The Poisson's ratio of ZnS (zinc blende) is to be brought to 0.3029, within 0.0007, by a suitable choice of biaxial strain in the (001) plane. The calculations use PBEsol in Quantum ESPRESSO. Runs are possible at -0.8, 0, +0.8 and +1.6 %, and not at any setting in between.

At -0.8 %, the first run yields 0.3162. The search began at the edge of the available settings, where the result came out too high. This leaves one direction open, and the run with 0 % gives 0.3113. The last two results, joined by a straight line, reach the target at about +1.37 %. A run at +1.6 %, the nearest setting, gives 0.3027. This is close enough to the target to fall within the tolerance, and the search finishes with three runs.